Finding a crystal with a target effective hole mass among crystals of space group P1

This search targets an effective hole mass of 2.04 mₑ (within 0.05 mₑ) among 10 crystals of space group P1. I calculate candidates one by one with r2SCAN in VASP.

I start from the minimum direct gap values of the candidates, known from earlier calculations and collected in the following table.

| candidate | minimum direct gap (eV) |
|---|---|
| Al2CuAgTe4 | 0.4 |
| CdHg5S6 | 1.6 |
| Al2GaInSbAs3 | 0.8 |
| TaNbO5 | 3.2 |
| Ta2SbAsO8 | 3.0 |
| Cd4Si3GeN8 | 2.3 |
| Mg2AsP7 | 0.8 |
| Zn4SiGe3N8 | 2.4 |
| CdAg2HgAs2S6 | 1.7 |
| ZnCu2SiSe3S | 1.3 |

Among crystals of space group P1, a larger minimum direct gap has mostly gone with a larger effective hole mass in earlier results, and I rely on this to choose among the candidates.

I begin with CdAg2HgAs2S6 and find an effective hole mass of 1.07 mₑ.

Since the value is too low, the next candidate should have a larger minimum direct gap. I take TaNbO5 (3.2 eV), which yields 2.03 mₑ.

I therefore take this crystal as the one I was looking for, since its result meets the target within the tolerance. In total I made two runs.